We look for the pressure that brings the lattice parameter a of Mo (bcc) to 3.086 Å, within 0.003 Å, using PBE+rVV10L calculations in VASP. Only the settings 0, 5, 10 and 20 GPa are available for runs.

The search starts at 0 GPa, which gives 3.152 Å. So far the value is too high, and pressure usually shortens the lattice parameters. Hence the next run uses 10 GPa. Result: 3.116 Å. A straight line through the last two runs reaches the target at about 18.3 GPa. The nearest available setting is 20 GPa, which gives 3.085 Å. The target 3.086 Å is met within the tolerance, and the search ends.

Every run made so far is collected below, earliest first.

```
pressure (GPa)  a (Å)
0               3.152
10              3.116
20              3.085
```